Search over share of Cu replaced by Au for a set distance to the site's neighbours of CuCl2 (C2/m)

The task is to find the share of Cu replaced by Au for which the distance to the site's neighbours of CuCl2 (C2/m) equals 2.334 Å, allowing 0.001 Å. Runs are done with PBE+D3(BJ) in VASP. We are restricted to 0, 8.33, 16.67 and 25 %. Any other setting cannot be run.

Starting at 0 % gives 2.284 Å.

A value below the target at the end of the range leaves only one direction open. The run with 8.33 % comes next and gives 2.334 Å.

This is close enough to 2.334 Å, so the search ends here, after two runs.